Which of 10 crystals that contain tin has a band gap of 1.98 eV, within 0.08 eV? The band gap is determined for one candidate at a time with VASP using revTPSS. The geometries entering these calculations stem from an earlier relaxation with PBEsol. The mean atomic mass of every candidate is already known and is listed in the following table.

```
candidate      structure  mean atomic mass (u)
Sr4Ca4GeSn3           Pm                  78.3
Sn2CO               R-3m                  66.4
CaSn2PbO6         P4/mmm                  58.1
Mn3Co3Sn2          P-4m2                  72.4
Ge3Sn2Te2Se2S         Cm                  90.1
GeSn3O8            P-4m2                  46.4
Si3Ge3Sn4            R3m                  77.7
HfSnS4             P-4m2                  70.9
LaSn2               Cmce                 125.4
Si2GeSnO8           P3m1                  31.3
```

The choice of candidates was guided by earlier results for crystals that contain tin, in which a higher mean atomic mass is mostly accompanied by a smaller band gap.

Beginning with LaSn2, one obtains a band gap of 0.00 eV. As the result falls short of the target, the search turns to a crystal with a lower mean atomic mass, namely Sr4Ca4GeSn3 (78.3 u), and obtains 0.30 eV. Too low a result leads next to GeSn3O8, whose mean atomic mass of 46.4 u is lower, and the calculation gives 2.06 eV. This crystal is therefore the one that was sought, and the search ended there.